Locating a target value of minimum direct gap among crystals of three elements

The aim of this search is to identify, among 12 crystals of three elements, one whose minimum direct gap equals 1.6 eV to within 0.1 eV. Each candidate was calculated individually with Quantum ESPRESSO at the PBEsol level.

The following table lists, for each candidate, the formation energy established in earlier calculations.

```
candidate  structure  formation energy (eV/atom)
MgCd2S3         Imm2                       -0.89
CuAgO           Cmme                       -0.25
K2BaS2         P-3m1                       -1.46
TiSi2O6         C222                       -2.92
SnSiO4        I4_1md                       -2.15
GaPO4         P3_121                       -2.19
Mg6TeS5         P3m1                       -1.29
Al2In3N5        Imm2                       -0.57
ZnBe2N2        P-3m1                       -0.70
NbGaO4        Pmc2_1                       -2.19
Ga2HgS4          I-4                       -0.59
YIn3O6            R3                       -2.14
```

The choice of the next candidate draws on earlier results for crystals of three elements, in which a higher formation energy was mostly accompanied by a smaller minimum direct gap. The first calculation, for CuAgO, yields a minimum direct gap of 0.4 eV. Being below the target, this result points to a lower formation energy. MgCd2S3, with -0.89 eV/atom, was therefore calculated next and gives 1.6 eV. This is the crystal sought, identified after two runs.